The task is to find, among 14 crystals that contain oxygen, a crystal whose density is 4.637 g/cm³ to within 0.200 g/cm³. The density is computed with SevenNet-l3i5 in SevenNet, one crystal after another. The table lists the mean atomic mass of the candidates, which is known in advance.

| candidate | structure | mean atomic mass (u) |
|---|---|---|
| ZrTaPb2O6 | P4/mmm | 78 |
| Zr2NbSiO8 | Cmmm | 36 |
| CaSO4 | Pmn2_1 | 23 |
| SnPbBi2O6 | Pmm2 | 84 |
| KLiNb2O6 | R3 | 33 |
| MgCoO2 | R-3m | 29 |
| CdO | P4_2/mnm | 64 |
| TiAlBi2O6 | R3 | 59 |
| ZrGe3O8 | Cmmm | 36 |
| BeAg4O6 | R-3m | 49 |
| Si3GeO8 | C2/m | 24 |
| KLaZr2O6 | Imm2 | 46 |
| SnSiO4 | P321 | 35 |
| CaZn2O3 | C2 | 36 |

In earlier work on crystals that contain oxygen, crystals with a higher mean atomic mass mostly had a higher density. We rely on this trend, within crystals that contain oxygen, to pick the next candidate.

Starting with CaSO4, we find a density of 2.760 g/cm³. With the value too low, the next choice is KLaZr2O6, which has a higher mean atomic mass of 46 u and gives 5.265 g/cm³. That is too high, so the next candidate has a lower mean atomic mass: Zr2NbSiO8, with 36 u. It gives 5.142 g/cm³. The value exceeds the target. Next is MgCoO2, with a lower mean atomic mass, namely 29 u. The calculation gives 4.945 g/cm³. The value exceeds the target, so Si3GeO8, with a lower mean atomic mass of 24 u, comes next and gives 4.696 g/cm³. So this is the crystal we were looking for.